We look for the biaxial strain in the (0001) plane that brings the density of ZnHgS2 (P3m1) to 6.370 g/cm³, within 0.010 g/cm³, using PBEsol calculations in VASP. Only the settings -3.6, -2.4, -1.2 and 0 % are available for runs.

The search starts at 0 %, which gives 6.173 g/cm³. -2.4 % is chosen next, because the value is too low and stretching a crystal usually lowers its density. It gives 6.364 g/cm³. That is within the tolerance. The search stops here, after two runs.